Target: an effective hole mass of 1.06 mₑ, within 0.05 mₑ. Candidates: 13 crystals that contain tin. Each is calculated with r2SCAN in the unnamed plane-wave code, one at a time.

The minimum direct gap of each candidate is known from earlier calculations:

| candidate | structure | minimum direct gap (eV) |
|---|---|---|
| Zr2GeSnO8 | I-42m | 3.4 |
| BaHfSn2O7 | Imma | 2.9 |
| SnO2 | P4_2/nmc | 1.8 |
| IrSnSe | P2_1/c | 1.0 |
| GeSn3O8 | C2/m | 1.8 |
| Na2BeSnS4 | I-4 | 2.9 |
| HfSnPb2O6 | C2/m | 2.9 |
| HfPtSn | half-Heusler | 2.2 |
| ZnSnP2 | I-42d | 1.3 |
| Si3SnC4 | P-43m | 2.1 |
| Si4Ge5Sn | I-4m2 | 0.4 |
| Si5SnC6 | P3m1 | 2.8 |
| SnH5CI3N2 | Amm2 | 1.0 |

The choice is guided by earlier results for crystals that contain tin. In these, the effective hole mass is mostly larger where the minimum direct gap is larger.

Zr2GeSnO8 is calculated first. The effective hole mass is 2.07 mₑ. The result exceeds the target. We move to SnO2, with a smaller minimum direct gap of 1.8 eV, and get 1.08 mₑ. This crystal matches the target. No further candidates are needed.